Among 11 crystals of three elements, one with a mean nearest-neighbour distance of 2.448 Å is sought. The tolerance is 0.030 Å. Candidates are calculated one after another with PBE in GPAW 26.7.0.

The table below lists the known mean atomic mass of each candidate.

```
candidate  structure  mean atomic mass (u)
Hf2TaC3        P-3m1                  95.7
CdPbSe2       P4/mmm                 119.4
CoIrSi2       Pmn2_1                  76.8
NaLiGe2         C2/c                  43.8
Al2NiRu         P2_1                  53.4
Al2FeCo       Pmc2_1                  42.2
LiTlRu2       I4/mmm                 103.4
Pb2SeS          Pmmn                 131.4
Zr3TiH8       I4/mmm                  27.5
V4AlC3      P6_3/mmc                  33.3
Zn2Fe3Ni5     P4/mmm                  59.2
```

Within crystals of three elements, the mean nearest-neighbour distance is mostly larger where the mean atomic mass is higher. This rule from earlier results directs the search. Pb2SeS is calculated first. It gives 3.016 Å. The target is lower than this. A lower mean atomic mass is needed. Zn2Fe3Ni5, with 59.2 u, yields 2.516 Å. The last two results define a straight line. It reaches the target at a mean atomic mass of about 49.4 u. Al2NiRu is nearest among those left, at 53.4 u, and it gives 2.464 Å. The target of 2.448 Å is reached within the tolerance. This crystal is the answer, found after three runs.